The task was to find the shear strain between [110] and [001] at which the band gap of AlSb (zinc blende) reached 1.467 eV, within 0.006 eV. This was answered with calculations using r2SCAN in the unnamed plane-wave code. Only the settings 0, +0.75, +1.5 and +2.25 % were accessible to the calculations.

A first run was made at +1.5 %. It gave 1.429 eV. Because the value was too low and one run could not tell the direction, the next run was placed at 0 %. It gave 1.502 eV. A linear estimate from the last two runs put the target at about +0.72 %, so we ran at +0.75 %, the closest setting available. It gave 1.468 eV. With this result inside the tolerance, the search was complete after three runs.

For reference, the runs described above are given below in the order in which they were performed.

| strain (%) | band gap (eV) |
|---|---|
| 1.5 | 1.429 |
| 0 | 1.502 |
| 0.75 | 1.468 |